Search over pressure for a chosen volume per atom of K2OsBr2Cl4 (Imm2)

This search looks for the pressure at which the volume per atom of K2OsBr2Cl4 (Imm2) hits 24.880 Å³ to within 0.100 Å³, using PBEsol as implemented in VASP. Calculations can be done at 0, 0.5, 1, 1.5 and 2 GPa, and at no other setting.

The first run, at 0 GPa, gives 26.784 Å³. The current result is too high. It helps to recall that pressure lowers the volume per atom. Following that, we moved to 0.5 GPa, with a result of 26.040 Å³. Drawing a straight line through the last two points puts the target near 1.28 GPa. So we go to 1.5 GPa, which gives 24.912 Å³. This is close enough to the target of 24.880 Å³, and the search stops after three runs.